**Search for the share of Mo replaced by Ta that gives Mo4Se5S3 (single layer) the wanted lattice parameter b**

Here the question is at what share of Mo replaced by Ta the lattice parameter b of Mo4Se5S3 (single layer) comes to 11.79 Å within 0.02 Å, and it is answered by PET-OMat-S calculations run in UPET. At 0, 25, 50, 75 and 100 %, and at no other setting, runs could be performed.

Starting at 0 %, the calculation yields 11.30 Å. The first run was made at one end of the available range, and its result was too low. Only settings on one side of it therefore remain, and the next run uses 25 %, which gives 11.43 Å. Joining the last two runs by a straight line gives an estimate of about 94 %, and the closest setting that can be used, 100 %, gives 11.84 Å. The target lies between the results at 25 % and 100 %, so the next run is at 75 %, between the two, and gives 11.76 Å. Between the adjacent settings 75 % and 100 % the results enclose 11.79 Å without either lying within the tolerance. A linear estimate between them gives about 84 %. The closest of the computed results is 11.76 Å, obtained for 75 %.

The table below collects every run from the preceding text, in the order of execution.

| share replaced (%) | b (Å) |
|---|---|
| 0 | 11.30 |
| 25 | 11.43 |
| 100 | 11.84 |
| 75 | 11.76 |